In this example we search 13 crystals of space group R3m that contain phosphorus for one with a band gap of 1.72 eV, within 0.07 eV. Each candidate's band gap is calculated in turn with r2SCAN in VASP 6.6.1. These calculations start from crystal structures that had been relaxed with another method, namely PBEsol.

We can make use of the mean atomic mass, which is known for every candidate and given in this table.

```
candidate,mean atomic mass (u)
GaIn4Sb2P3,87
Al5As4P,47
Ga3BP4,43
Hg2PCl,117
In2PN,69
Al3InAs2P2,51
In8SbAs2P5,84
Ga5As4P,68
In5As4P,90
GaIn3P4,67
AlInBiP,95
AlGaSbP,62
Ga2SbP,73
```

Among crystals of space group R3m that contain phosphorus, a higher mean atomic mass has mostly gone with a smaller band gap in earlier results, and this helps us decide what to try next.

First, In8SbAs2P5: the calculation gives 0.00 eV. Too low. Following the rule of thumb, we move to a lower mean atomic mass and try Al5As4P (47 u), which gives 1.73 eV. The result is near enough to 1.72 eV, and this crystal is the one we wanted.